# Finding the share of In replaced by Ga that gives InSb (zinc blende) the wanted maximum zone-centre vibration frequency

Task: find the share of In replaced by Ga at which the maximum zone-centre vibration frequency of InSb (zinc blende) reaches 204.52 cm⁻¹, within 2.00 cm⁻¹. Each trial is a PET-MAD-S 1.6 calculation in UPET. The settings that can be run are 0, 25, 50, 75 and 100 %, and nothing in between.

Starting at 75 %, the result is 209.86 cm⁻¹. The value is too high. One run alone does not tell the direction, so we try 100 % next and get 221.43 cm⁻¹. That moved away from the target. Turning to the other side, a run at 50 % gives 203.58 cm⁻¹. The target of 204.52 cm⁻¹ is now met within the tolerance, and the search is complete.